This section describes a search for the strain along [001] under uniaxial stress at which the calculated minimum direct gap of YScAlN3 (Imm2) equals 1.014 eV within 0.009 eV. All runs used PBE as implemented in CP2K. The crystal structures had previously been relaxed with PBEsol. Runs are available at -1.2, 0, +1.2 and +2.4 % and at no other settings.

At 0 %, the calculated value is 1.086 eV.

The value is too high. A further run at +1.2 % was needed to determine the direction of the trend, and gives 1.038 eV.

The previous step fell short of the target while moving the right way. The next setting, +2.4 %, gives 0.991 eV.

Neither +1.2 % nor +2.4 %, which are neighbours among the available settings, gives a result within the tolerance, although the target of 1.014 eV lies between the two. The closer is +2.4 %, at 0.991 eV. A straight-line estimate between the two results places the target at approximately +1.8 %.